## Which pressure sets the volume per atom of LiPbN (P4_2/mmc) to a given value

The aim is the pressure at which LiPbN (P4_2/mmc) has a volume per atom of 15.5 Å³ (tolerance 0.1 Å³). Runs were done with PET-MAD-S 1.6 in UPET. There are no runs outside 0, 1.5, 3, 4.5 and 6 GPa, so intermediate settings cannot be checked.

I began at 0 GPa and got 16.9 Å³. Current result: too high. Pressure lowers the volume per atom, so the correction points one way, and 3 GPa is the next run. It gives 16.2 Å³. A straight line through the last two runs hits the target at about 6.0 GPa. The nearest available setting is 6 GPa, which gives 15.6 Å³. That is close enough to 15.5 Å³ to be within the tolerance, so no further runs are needed.